### Screening crystals that contain arsenic by minimum direct gap

Our goal is a minimum direct gap of 1.883 eV, within 0.080 eV, among 16 crystals that contain arsenic. We compute the minimum direct gap of one candidate after another with HSE06 in VASP. Before these calculations, we relax the crystal structures with LDA. We already know the mean atomic mass of every candidate, as the table shows.

```
candidate	mean atomic mass (u)
LiZnAs (half-Heusler)	49.08
AlGa4As5 (R3m)	68.05
Al2AsP (P3m1)	39.96
In3AsP2 (P3m1)	80.22
AlGa2InAs4 (Cm)	72.62
Ga2InSb2As (I-4m2)	95.45
In3As2P (I-4m2)	87.55
Al3As2P (I-4m2)	43.63
Al3As2P (Imm2)	43.63
AlGaSbAs (P3m1)	73.35
GaAlAs2 (R3m)	61.64
B2SbAs (R3m)	54.58
Al2SbAs (R3m)	62.66
Ga3As2P (Imm2)	65.00
Zn2AsBr (R3m)	71.40
NaYAsBr (R3m)	66.68
```

For crystals that contain arsenic, earlier results link a higher mean atomic mass to a smaller minimum direct gap in most cases. We let this steer the search. First we calculate Al3As2P (Imm2), which gives a minimum direct gap of 2.294 eV. We need a lower value, so we choose LiZnAs, with a higher mean atomic mass of 49.08 u. Its result is 1.897 eV. The result lies within the tolerance of the target, which makes this the crystal we seek.